A target density of states near the Fermi level among crystals of three elements

The aim is to find, among 10 crystals of three elements, a crystal whose density of states near the Fermi level is 1.0 states/eV per atom within 0.1 states/eV per atom. Each candidate is calculated in turn with MS1 in VASP. The following values of mean nearest-neighbour distance for the candidates come from earlier calculations.

```
candidate          mean nearest-neighbour distance (Å)
ZrCo2Si2 (I4/mmm)                               2.3544
Al2CuIr (Heusler)                               2.5819
Ti2CuMo (P4/mmm)                                2.6912
Ti2GaMo (P4/mmm)                                2.7283
Al2NiRu (Heusler)                               2.5316
SiSnAs2 (I-42d)                                 2.5020
Al2PtIr (Heusler)                               2.6183
Al2CoRu (Heusler)                               2.5226
Ti2NiMo (P4/mmm)                                2.6630
SiSnP2 (I-42d)                                  2.4003
```

Among crystals of three elements, a larger mean nearest-neighbour distance mostly goes with a higher density of states near the Fermi level, according to earlier results. The choice of candidate follows this. The first calculation, for Al2PtIr, gives 0.6 states/eV per atom. Since the value is too low, Ti2CuMo follows, with its larger mean nearest-neighbour distance of 2.6912 Å. The result is 1.0 states/eV per atom. This crystal meets the target within the tolerance, which ends the search.